For BP (R-3m), the share of P replaced by Ge is sought at which the lattice parameter c equals 15.89 Å within a tolerance of 0.01 Å. The lattice parameter c is calculated with GFN1-xTB using tblite 0.8.0. Calculations are available only at 0, 3.12, 6.25 and 12.5 %.

At 3.12 %, the starting point, the calculation gives 15.95 Å.

The value is higher than the target. To establish which way to proceed, a second calculation is performed at 0 %, which yields 15.89 Å. The result meets the target of 15.89 Å within the tolerance, so the search stops after two runs.